The task: find the pressure at which In2B3As2N3 (R3m) has a lattice parameter a of 3.045 Å, give or take 0.003 Å. Calculations with rVV10, run in the unnamed plane-wave code, will answer it. Before you choose, check which settings are available. The calculations exist only for 0, 1.5, 3, 4.5 and 6 GPa.

Our first try is at 0 GPa, and it gives 3.062 Å. So far the value is too high. Since pressure usually shortens the lattice parameters, the next setting should lie on the side this points to, so we try 3 GPa. It gives 3.032 Å. Next, we draw a straight line through the last two points. It meets the target near 1.7 GPa, so we run at 1.5 GPa, the closest setting, and get 3.047 Å. Here the result matches the target of 3.045 Å within the tolerance, and the search ends.